Pressure as a control parameter for the band gap of NaIO4 (I4_1/a)

The band gap of NaIO4 (I4_1/a) was calculated with VASP 6.6.1 at the PBE level for several values of the pressure, until a value of 1.68 eV was reached within 0.01 eV. Runs can be performed only at the settings 0, 3, 6 and 12 GPa, and no intermediate values are accessible.

A value of 1.87 eV resulted from the initial run at 0 GPa. The first run sat at the edge of the available settings and exceeded the target. The search therefore moved inward to 3 GPa, where the result was 1.80 eV. A linear estimate based on the last two results places the target near 8.1 GPa. The closest available setting is 6 GPa, at which 1.75 eV was obtained. A straight line through the last two runs reaches the target at about 10.2 GPa. The nearest available setting, 12 GPa, gave 1.68 eV. With this value, the target is reproduced within the tolerance, and the search was terminated.